## Selecting from crystals of space group Pmmn by volume per atom

This search goes through 12 crystals of space group Pmmn, calculating the volume per atom of each in turn with PBE+U in VASP 6.6.1, until one reaches 13.41 Å³ within 0.60 Å³.

Known values of mean atomic mass for the candidates are as follows.

| candidate | mean atomic mass (u) |
|---|---|
| SrMn4O9 | 32.2 |
| SrTi2Cr2O9 | 30.8 |
| BaTi2V2O9 | 34.2 |
| Eu3Ag6Pb5 | 152.8 |
| BaTi2Cr2O9 | 34.4 |
| RbNiF4 | 36.7 |
| Li5CrO4 | 15.1 |
| NaMnCoO4 | 28.7 |
| CaTi2Cr2O9 | 27.4 |
| NdGdPb9 | 196.9 |
| Na2LiCr4O8 | 25.9 |
| BaMn4O9 | 35.8 |

Guiding the choice is a trend from earlier results for crystals of space group Pmmn: those with a higher mean atomic mass mostly have a larger volume per atom.

The first candidate is NdGdPb9, and its volume per atom comes out as 32.81 Å³.

Since the result exceeds the target, RbNiF4 follows, with a lower mean atomic mass of 36.7 u, and yields 15.25 Å³.

From the last two results, a straight line points to a mean atomic mass near 19.9 u. Running Li5CrO4, at 15.1 u, gives 10.08 Å³.

Linear estimate: a mean atomic mass near 29.0 u. The closest remaining candidate is NaMnCoO4 at 28.7 u, which yields 11.54 Å³.

Drawing a straight line through the last two points suggests a mean atomic mass of roughly 46.1 u, so BaMn4O9 (35.8 u) is next. It gives 11.94 Å³.

After five runs, the search ends with no crystal found. The rule behind the search, together with the results obtained, places the wanted mean atomic mass between 35.8 u and 36.7 u. None of the remaining untried candidates lies there. Closest: BaMn4O9, with 11.94 Å³.